This section describes a search for the share of Pb replaced by Ge that brings the mean nearest-neighbour distance of PbO2 (rutile) to 1.925 Å, within a tolerance of 0.003 Å. All runs used PBEsol in VASP. Runs could be performed only at 0, 25, 50, 75 and 100 %.

The search begins at 100 %, with a result of 1.885 Å. Because the first run was made at an extreme setting and its value came out too low, the search can move in one direction only. With 50 %, the result is 1.923 Å. This value is close enough to the target of 1.925 Å, and no further runs are needed.